We want the biaxial strain in the (110) plane at which CdGeP2 (I-42d) has a volume per atom of 22.695 Å³, to within 0.040 Å³, and we find it with r2SCAN calculations in VASP 6.6.1. Runs are possible at 0, +0.8, +1.6 and +2.4 %, and at no other settings.

The first run, at 0 %, gives 22.467 Å³. With the current value too low, we can use a simple physical fact. Stretching a crystal usually gives it more volume. Following this, the search moves to +0.8 % and obtains 22.709 Å³. This is close enough to the target of 22.695 Å³, and the search stops. If we interpolate between the runs, exactly 22.695 Å³ falls at about +0.754 %.